MgZnO2 (Pm): setting the in-plane stress by biaxial strain in the (010) plane

For MgZnO2 (Pm), the in-plane stress depends on biaxial strain in the (010) plane. Which value gives -1.9 GPa, within 0.3 GPa? Rigid-ion Morse calculations in LAMMPS 22 Jul 2025 decide. The choice of settings is fixed. Calculations can be done at -2, -1, +1 and +2 %, and at no other values.

The search begins at -1 %, with a result of -1.2 GPa. We know that more stretching needs more tensile stress. The current value is too high. This points to -2 % as the next setting. The result is -2.1 GPa. It meets the tolerance. In total the search took two runs. An interpolation between runs suggests exactly -1.9 GPa at roughly -1.78 %.